This search looked for the pressure that brought the lattice parameter a of TiIr3 (Cu3Au type) to 3.8304 Å, with a tolerance of 0.0010 Å, using r2SCAN in VASP 6.6.1. Calculations could be carried out only at 0, 2, 4, 6 and 8 GPa.

The first run, at 0 GPa, gave 3.8575 Å.

The current value was too high, and pressure usually shortens the lattice parameters. Accordingly, 4 GPa was chosen as the next setting. Its run gave 3.8419 Å.

The direction was right but the distance too short, so 6 GPa was tried next and gave 3.8344 Å.

Following a straight line through the last two points, the target was expected at about 7.1 GPa. The next run, at 8 GPa, gave 3.8272 Å.

No available setting met the tolerance. Settings 6 GPa and 8 GPa were neighbours whose results bracketed the target of 3.8304 Å, yet both fell outside the tolerance. The closest result, 3.8272 Å, came from 8 GPa. Linear interpolation between them placed the target at about 7.1 GPa.